**Finding a crystal with a target bulk modulus among crystals that contain copper**

We searched 14 crystals that contain copper for one with a bulk modulus of 249 GPa, to within 5 GPa. Candidates were calculated one after the other with r2SCAN in the unnamed code. The following table lists the formation energy of each candidate, taken from earlier calculations.

<table>
<tr><th>candidate</th><th>structure</th><th>formation energy (eV/atom)</th></tr>
<tr><td>CuPdSnSb</td><td>P3m1</td><td>-0.24</td></tr>
<tr><td>Cu3AgO2</td><td>R-3m</td><td>-0.44</td></tr>
<tr><td>Ga2CuPSeS</td><td>C222_1</td><td>-0.60</td></tr>
<tr><td>Ni2CuSn3</td><td>R-3c</td><td>-0.14</td></tr>
<tr><td>Al3Cu</td><td>P4/mmm</td><td>-0.10</td></tr>
<tr><td>Cu3AgSO</td><td>R3m</td><td>-0.31</td></tr>
<tr><td>ZnCu2GeSe4</td><td>I-42m</td><td>-0.43</td></tr>
<tr><td>LaInCu2O4</td><td>C2/m</td><td>-1.85</td></tr>
<tr><td>Cu4SO</td><td>P-43m</td><td>-0.32</td></tr>
<tr><td>Cu6PdPt</td><td>Fm-3m</td><td>-0.14</td></tr>
<tr><td>VCu2</td><td>Immm</td><td>0.12</td></tr>
<tr><td>Al2CuAu</td><td>P3m1</td><td>-0.08</td></tr>
<tr><td>In4Cu4TeSe3S4</td><td>P1</td><td>-0.53</td></tr>
<tr><td>CuIr</td><td>P4/mmm</td><td>0.27</td></tr>
</table>

In earlier results for crystals that contain copper, the formation energy and the bulk modulus mostly rise together, so that a higher formation energy goes with a higher bulk modulus. We use this to pick candidates.

1. Starting with Cu4SO, we obtain a bulk modulus of 96 GPa.
2. The result falls short of the target, which points to a crystal with a higher formation energy. For CuIr, with 0.27 eV/atom, the value is 250 GPa.

This crystal is the one we were looking for, and the search ends here.